## Selection of a crystal with a chosen minimum optical phonon frequency from crystals of space group Pmn2_1

The search concerns 13 crystals of space group Pmn2_1. The aim is to find one with a minimum optical phonon frequency of 120.4 cm⁻¹ ± 4.0 cm⁻¹, calculating the candidates one at a time with PET-OMAD-S in UPET.

Earlier calculations provide the following mean nearest-neighbour distance for the candidates.

| candidate | mean nearest-neighbour distance (Å) |
|---|---|
| TiNbN | 2.082 |
| AgIrSi2 | 2.408 |
| AlHO2 | 1.360 |
| CuAg2Sb | 2.787 |
| RuTeSe | 2.513 |
| ZrHfSi2 | 2.578 |
| InHO2 | 1.432 |
| FeSbAs | 2.405 |
| GeSn2C | 2.303 |
| ZrTiN | 2.135 |
| AuIrGe2 | 2.476 |
| Ru2SiGe | 2.448 |
| GaHO2 | 1.380 |

For crystals of space group Pmn2_1, earlier results indicate that the minimum optical phonon frequency is mostly lower where the mean nearest-neighbour distance is larger. This serves as a guide. For the first candidate, RuTeSe, the calculated minimum optical phonon frequency is 102.2 cm⁻¹. Since the value is too low, the search moves to a smaller mean nearest-neighbour distance. FeSbAs, with 2.405 Å, gives 93.5 cm⁻¹. The rule of thumb fails for FeSbAs, whose result moved away from the target. The mean nearest-neighbour distance is therefore only a partial guide, and the search continues. A value below the target calls for a smaller mean nearest-neighbour distance. The choice is ZrTiN, whose mean nearest-neighbour distance is 2.135 Å, and its result is 118.6 cm⁻¹. This is the crystal sought. The search ends after three runs.